The lattice parameter b of MgZnW2O8 (P2) as a function of pressure

At which pressure does the lattice parameter b of MgZnW2O8 (P2) reach 5.7222 Å, within 0.0070 Å? Calculations with MACE-MPA-0 in MACE are used to answer this. Calculations are available at 0, 4, 8 and 12 GPa and at no other settings.

We begin at 8 GPa, where the calculation yields 5.6754 Å.

The value so far is too low. Since pressure usually shortens the lattice parameters, the next setting is 4 GPa, which gives 5.7219 Å. Since this falls within the tolerance, the search is complete.